# Biaxial strain in the (100) plane and the mean nearest-neighbour distance of Ti2Nb2CoRu3 (Fmmm)

The task is to find the biaxial strain in the (100) plane at which the mean nearest-neighbour distance of Ti2Nb2CoRu3 (Fmmm) reaches 2.688 Å, within 0.001 Å. PET-OMat-S calculations in UPET provide the answer. We can run calculations only at -2.25, -1.5, -0.75 and 0 %.

The search begins at -1.5 %, which gives 2.683 Å.

The current result is too low, and stretching a crystal usually moves its atoms apart. The search therefore tries -0.75 % next and obtains 2.688 Å.

This lies within the tolerance around the target of 2.688 Å, so the search stops after two runs.